# Search over strain along [110] under uniaxial stress for the target density of SrSnO3 (I4/mcm)

This memo records a search for the strain along [110] under uniaxial stress at which SrSnO3 (I4/mcm) has a density of 6.35 g/cm³, within 0.01 g/cm³, using rigid-ion Morse in LAMMPS. The set of permitted settings is -3.6, -2.4, -1.2 and 0 %. Runs outside this set are not possible.

The first run, at 0 %, gives 6.31 g/cm³.
The current value is too low. Since stretching a crystal usually lowers its density, the next run uses -1.2 %. It gives 6.35 g/cm³.
The result meets the target of 6.35 g/cm³ within tolerance. The search ends after two runs.